**SiC (R3m): shear strain between [0001] and [1-100] required for a target minimum direct gap**

Calculations with PBEsol in SIESTA determine at which shear strain between [0001] and [1-100] the minimum direct gap of SiC (R3m) reaches 2.818 eV within 0.010 eV. The accessible settings are limited to 0, +2.25, +4.5 and +6.75 %.

The calculation at 0 % comes first and gives 2.841 eV. With the first run at an end of the range and its value too high, the remaining candidates all lie on one side. +2.25 % comes next and yields 2.787 eV. Between the neighbouring settings 0 % and +2.25 % the result passes the target of 2.818 eV, yet neither run is within tolerance. The nearest result is 2.841 eV, from 0 %. Interpolating linearly gives about +1.0 % for the target.